Among 8 crystals of space group R32, one with a band gap of 1.248 eV, within 0.090 eV, is sought. Candidates are calculated one at a time with vdW-DF-cx in SIESTA. All structures used here had previously been relaxed with r2SCAN.

For all candidates, the mean atomic mass is known in advance:

| candidate | mean atomic mass (u) |
|---|---|
| Sc2PbB2S7 | 45 |
| MgSnO3 | 38 |
| ZnSnO3 | 46 |
| Sc2PbB2Se7 | 73 |
| Sc2PbB2O7 | 36 |
| CdSnO3 | 56 |
| CuSnO3 | 46 |
| Hf3Ti3N4 | 74 |

Among crystals of space group R32, a higher mean atomic mass has mostly come with a smaller band gap in earlier results, which guides the selection.

1. First, CdSnO3 is calculated, giving 0.436 eV.
2. The result is too low, which points to a lower mean atomic mass. The next candidate is therefore ZnSnO3, with a mean atomic mass of 46 u, and it gives 1.224 eV.

The result meets the target of 1.248 eV within the tolerance, so this is the crystal sought.